## Finding the biaxial strain in the (001) plane that gives TiMoH (Amm2) a chosen Fermi velocity

For TiMoH (Amm2), we search for the biaxial strain in the (001) plane that gives a Fermi velocity of 4.293 ×10⁵ m/s within 0.010 ×10⁵ m/s. The calculations use r2SCAN in VASP 6.6.1. The calculations start from crystal structures relaxed with PBEsol. The available settings are -2.4, -1.6, -0.8 and 0 %, and no others.

Our first run uses 0 % and returns 4.244 ×10⁵ m/s.

A first result below the target at the outermost setting leaves only one direction open. The search therefore turns to -0.8 % and finds 4.297 ×10⁵ m/s.

This lies within the tolerance of the target, so the search ends.